We want to find, among 8 crystals of space group P6/mmm, a crystal with a density of states near the Fermi level of 0.32 states/eV per atom, allowing 0.01 states/eV per atom either way. The density of states near the Fermi level is calculated for one candidate after another with LDA in Elk 10.4.9. The geometry of each crystal comes from an earlier relaxation with r2SCAN, a separate method. For every candidate, the mean atomic mass is already known. The table lists it.

| candidate | mean atomic mass (u) |
|---|---|
| YB2 | 37 |
| TiB2 | 23 |
| HfBe2 | 66 |
| In2Ni3Au | 100 |
| ScB2 | 22 |
| MgB2 | 15 |
| NbAu2 | 162 |
| WSi2 | 80 |

Earlier results for crystals of space group P6/mmm show that those with a higher mean atomic mass mostly have a higher density of states near the Fermi level. We can use this to guide our choice. We start with NbAu2. The calculation gives 0.34 states/eV per atom. Too high. The next candidate should have a lower mean atomic mass, so we take In2Ni3Au, at 100 u, and get 0.80 states/eV per atom. Against our expectation, In2Ni3Au gives a result further from the target. Clearly more than the mean atomic mass matters here, and we carry on. To bring the value down toward the target, we try ScB2, with a lower mean atomic mass of 22 u. The result is 0.32 states/eV per atom. This is within the tolerance of the target, so this crystal is the one we were looking for.